Using ABINIT and PBEsol, we look for the strain along [110] under uniaxial stress at which the calculated uniaxial stress of GaP (zinc blende) equals -2.723 GPa, allowing a deviation of 0.300 GPa. Only -2, -1, +1 and +2 % are available as settings for the runs, and any answer must be chosen from among them.

As a starting point we take +1 %, and the result is 1.348 GPa.
Since the value is too high and more stretching needs more tensile stress, there is no need to test settings on the other side. The next run, at -2 %, produces -2.882 GPa.
That is close enough to the target of -2.723 GPa, and the search stops after two runs.